**Screening crystals that contain nitrogen for a chosen density**

Target: a density of 5.63 g/cm³ (tolerance 0.20 g/cm³) among 11 crystals that contain nitrogen. I run HSE06 in the unnamed plane-wave code on one candidate after another. The candidates with their known mean atomic mass:

| candidate | structure | mean atomic mass (u) |
|---|---|---|
| Ti2VMoN2 | Imm2 | 45.1 |
| ZrHfNb2N4 | P3m1 | 63.9 |
| ScInN2 | P-6m2 | 46.9 |
| Mg3N2 | P6_3/mmc | 20.2 |
| HfTi2AlN | Cmcm | 63.0 |
| BeCN2 | I-42d | 12.3 |
| V2AlN | P6_3/mmc | 35.7 |
| Al5Ga3As4N4 | Cm | 43.7 |
| ZrZnN2 | P3m1 | 46.2 |
| Mg2Sc6N | Fm-3m | 36.9 |
| Y2C3N6 | C2/m | 27.1 |

In earlier results for crystals that contain nitrogen, mean atomic masses and densities mostly rise together, a higher mean atomic mass with a higher density. That guides which candidate I try.

Run 1 is Mg3N2, giving 2.69 g/cm³. Too low, so next a crystal with a higher mean atomic mass: Al5Ga3As4N4, at 43.7 u. It gives 4.36 g/cm³. A straight line through the last two results puts the target at a mean atomic mass of about 61.6 u. Of the candidates left, HfTi2AlN is nearest (63.0 u), and it gives 7.15 g/cm³. Taking the last two results as a straight line, the target lies at a mean atomic mass near 52.5 u, so I calculate ScInN2 (46.9 u) next: 5.58 g/cm³. This crystal meets the target of 5.63 g/cm³, and the search is over.